The question here concerns LaNi2 (cubic Laves): what biaxial strain in the (001) plane brings its volume per atom to 16.144 Å³, give or take 0.030 Å³? Calculations with PBE, carried out in the unnamed plane-wave code, provide the answer. The settings available for the runs are limited to -4.5, -3, -1.5 and 0 %.

A first calculation at 0 % returns 16.718 Å³.

The result up to this point is too high. It is known that stretching a crystal usually gives it more volume, so the setting has to be shifted accordingly, and with -1.5 % the calculation gives 16.532 Å³.

The linear estimate based on the two most recent runs is about -4.6 %. Since -4.5 % is the nearest setting available, we calculate there and find 16.129 Å³.

This meets the target of 16.144 Å³ within the tolerance, and so the search is finished.